We ask at which biaxial strain in the (100) plane the volume per atom of K2Mn2O3 (P2_1/c) reaches 16.94 Å³ within 0.02 Å³, and answer this with PET-OMat-S calculations in UPET. We compute this quantity only at -2.25, -1.5, -0.75 and 0 %.

Starting at 0 %, we obtain a value of 17.07 Å³. With the current value too high, we turn to -0.75 %, because stretching a crystal usually gives it more volume. This run yields 16.94 Å³. This meets the target: -0.75 % gives 16.94 Å³.